We calculate the band gap of 9 crystals of space group R-3 with PBEsol+DMFT in w2dynamics, one candidate at a time, until one comes within 0.1 eV of 4.2 eV. Structure relaxation was done in an earlier step, using r2SCAN. The calculations assume a paramagnet at 600 K. Each candidate's mean atomic mass is available from the outset and is listed below.

```
candidate  mean atomic mass (u)
PdPt3Se8                  110.3
Mn3TeO6                    38.8
MgTiO3                     24.0
Mn3MoO6                    35.7
ZrNiO3                     39.6
CaTiO3                     27.2
TiZnO3                     32.2
SrTiO3                     36.7
CuGeO3                     36.8
```

For crystals of space group R-3, earlier calculations suggest that as mean atomic mass rises, band gap tends to fall. The choice of the next candidate follows this trend. To begin, we calculate CuGeO3 and obtain 4.4 eV. Too high, so we pick a candidate with a higher mean atomic mass. ZrNiO3 has 39.6 u and gives 4.2 eV. The result lies within the tolerance, which makes this crystal the answer.